This search looks for the biaxial strain in the (10-10) plane that gives Sc2AlGaO6 (P-6m2) an in-plane stress of -2.185 GPa, allowing 0.500 GPa. All runs are done in VASP 6.6.1 with PBEsol. For this search, runs are limited to -1.5, -0.75, +0.75 and +1.5 %.

Starting point: +1.5 %, with a result of 4.488 GPa.

+0.75 % is chosen next because the value so far is too high and more stretching needs more tensile stress. It gives 2.285 GPa.

A straight line through the last two runs reaches the target at about -0.77 %. The nearest available setting is -0.75 %, which gives -2.380 GPa.

This meets the target of -2.185 GPa within the tolerance, and the search is complete after three runs.